For 14 crystals of space group P2/m I look for a formation energy of -0.8240 eV/atom, allowing 0.0500 eV/atom. The formation energy is calculated in UPET with PET-OMat-S, one candidate after another. The following table collects the mean nearest-neighbour distances of the candidates, taken from earlier calculations.

```
candidate     mean nearest-neighbour distance (Å)
ZnGaHgP2                                    2.554
MnCoSb4                                     2.577
Mg5Hg                                       3.032
TiTa2VC4                                    2.172
TiMo5                                       2.716
RuMo7                                       2.704
CoNi2Pd                                     2.563
HfV7N8                                      2.040
Co5Pt                                       2.488
TiTa2VSi4                                   2.502
HfTaNb2N4                                   2.210
In2Au3Pd2Si3                                2.607
GaAlSb2                                     2.628
ZrHfTi2N4                                   2.189
```

Among crystals of space group P2/m, a larger mean nearest-neighbour distance has mostly gone with a higher formation energy in earlier results. I let this guide which candidate to try.

RuMo7 comes first and gives 0.0625 eV/atom. That is too high, so I turn to a crystal with a smaller mean nearest-neighbour distance: HfTaNb2N4, whose mean nearest-neighbour distance is 2.210 Å. It gives -1.1636 eV/atom. That is too low, so I turn to a crystal with a larger mean nearest-neighbour distance: Co5Pt, whose mean nearest-neighbour distance is 2.488 Å. It gives -0.0052 eV/atom. The search ends without a match. From the results so far and the rule that guided the search, the wanted crystal should have a mean nearest-neighbour distance between 2.210 Å and 2.488 Å, but none of the untried candidates falls in that range. The closest result was that of HfTaNb2N4, at -1.1636 eV/atom.